Using GPAW with HSE06@PBE, several runs were made to find the biaxial strain in its plane at which GaIn5Se6 (single layer) has a band gap of 1.925 eV, allowing a difference of 0.040 eV. A separate method, PBE, was used to relax the crystal structures before these calculations were made. Calculations can only be carried out at the following settings: 0, +1.2, +2.4 and +4.8 %.

The first run, at 0 %, gives 2.129 eV. Since the first result was too high and it came from the setting at the very end of the range, the search had to move in the only direction left. This led to +2.4 %, which gave 1.675 eV. A straight line through the last two runs reaches the target at about +1.1 %. The nearest setting available is +1.2 %, which gives 1.899 eV. The result is within the tolerance, so the search is complete after three runs.